The volume per atom of CaIn (CsCl type) should reach 27.94 Å³ within 0.04 Å³. The strain along [111] under uniaxial stress is varied to find the point. Method: PET-MAD-S 1.6, program: UPET 0.3.1. The available settings are -2, -1, 0, +1 and +2 %. No others can be run.

Run 1, at 0 %: 28.16 Å³. Current value: too high. Since stretching a crystal usually gives it more volume, the search moves toward -1 %. The run at -1 % gives 27.94 Å³. This lies within the tolerance. The search ends.